Which of 11 crystals that contain hafnium has a mean nearest-neighbour distance of 1.760 Å, within 0.030 Å? The mean nearest-neighbour distance is calculated for one candidate at a time with PBEsol in the unnamed code. We know the mean atomic mass of all candidates beforehand. It is given in the table.

\begin{tabular}{lrr}
\hline
candidate & structure & mean atomic mass (u) \\
\hline
HfNbB4 & P6/mmm & 52 \\
HfSi2Ge3 & Cm & 75 \\
Zr3HfSi8 & Imm2 & 56 \\
Hf3PtSi4 & Pm & 105 \\
HfTiN2 & C2 & 64 \\
ZrHfSi2O8 & C2/m & 38 \\
ZrHf3S8 & P1 & 74 \\
HfTi3N4 & Pmmm & 47 \\
HfSn2N4 & Pm & 67 \\
HfTiO4 & P-3m1 & 48 \\
HfTiO4 & Cm & 48 \\
\hline
\end{tabular}

Earlier work on crystals that contain hafnium shows a common tendency. Those with the higher mean atomic mass mostly also have the larger mean nearest-neighbour distance. The next candidate is chosen with this in mind.

We begin with HfSi2Ge3, which gives 2.442 Å.

The next candidate, ZrHfSi2O8, has a lower mean atomic mass of 38 u, since the last result was too high. It gives 1.780 Å.

This value is close enough to the target of 1.760 Å. The search among the crystals ends here.